## Setting the maximum zone-centre phonon frequency without LO shift of AlGaAsP (R3m) by biaxial strain in the (11-20) plane

Target: a maximum zone-centre phonon frequency without LO shift of 427.78 cm⁻¹ for AlGaAsP (R3m), to within 0.70 cm⁻¹, by varying the biaxial strain in the (11-20) plane. Calculations were done with PBEsol in VASP 6.6.1. Only -1, -0.5, 0, +0.5 and +1 % can be used as settings for the runs.

Starting at 0 %, we obtain 419.56 cm⁻¹.

The value is below the target. With only one point the direction is unclear, so a second run at -1 % was made, giving 428.22 cm⁻¹. At -1 % the result, 428.22 cm⁻¹, meets the target. The search needed two runs.